**How we set the mean nearest-neighbour distance of MoTeSe (single layer) by changing the biaxial strain in its plane**

We used VASP 6.6.1 with r2SCAN to work out which biaxial strain in its plane gave MoTeSe (single layer) a mean nearest-neighbour distance of 2.595 Å, allowing 0.002 Å either way. Only the settings -2.4, -1.2, 0, +1.2 and +2.4 % are admissible for the calculations.

To begin with we ran at 0 %, and the result was 2.604 Å. At this point the value was too high. We knew that stretching a crystal usually moves its atoms apart, so we moved to −1.2 %, which gave 2.596 Å. That landed within the tolerance, which ended the search.